**Biaxial strain in the (001) plane as a control on the Fermi velocity of TaNbW2 (P2/m)**

We ask at which biaxial strain in the (001) plane the Fermi velocity of TaNbW2 (P2/m) reaches 5.639 ×10⁵ m/s, within 0.020 ×10⁵ m/s, and answer this with PBE calculations in SIESTA. The crystal structures entering these calculations had been relaxed with r2SCAN in a prior step. Calculations are available only at the following settings: -2.4, -1.6, -0.8 and 0 %.

A first calculation at -1.6 % gives a value of 5.898 ×10⁵ m/s. As the result is too high and the direction of change is not yet known, a second calculation at 0 % follows, giving 5.634 ×10⁵ m/s. This meets the target of 5.639 ×10⁵ m/s within the tolerance, which concludes the search after two runs.